Finding the pressure that gives MoSeO2 (P4/mmm) a target lattice parameter a

The lattice parameter a of MoSeO2 (P4/mmm) depends on the pressure, and PBE runs in VASP 6.6.1 are used to find where it reaches 3.7050 Å, within 0.0050 Å. The workflow accepts 0, 5, 10 and 15 GPa as settings and no others.

Starting at 0 GPa, the run returns 3.7829 Å. The current value is too high. Since pressure usually shortens the lattice parameters, the next run uses 5 GPa, which gives 3.7495 Å. The linear estimate from the last two runs is about 11.7 GPa. The run at 10 GPa, the closest available setting, gives 3.7200 Å. The direction was right, the step too small. Continuing to 15 GPa gives 3.6935 Å. Between 10 GPa and 15 GPa the result passes the target of 3.7050 Å, but both values stay outside the tolerance and no further setting is available. The best result is 3.6935 Å, at 15 GPa. A straight line through the two results reaches the target at about 12.8 GPa.